Our target is a uniaxial stress of 0.69 GPa for Ga2SbAs (Pmc2_1), with a tolerance of 0.20 GPa. The setting we vary is the strain along [100] under uniaxial stress, and each run uses PBE in VASP. Runs are limited to -2, -1, +1 and +2 %, and no other setting can be chosen.

Our first setting is -1 %. The result is -0.88 GPa. The current value is too low. Since more stretching needs more tensile stress, the next setting has to lie on the side that corrects this, which is +1 %. It gives 0.81 GPa. Since this is close enough to 0.69 GPa, within the tolerance, no further runs are needed. The search took two runs in total.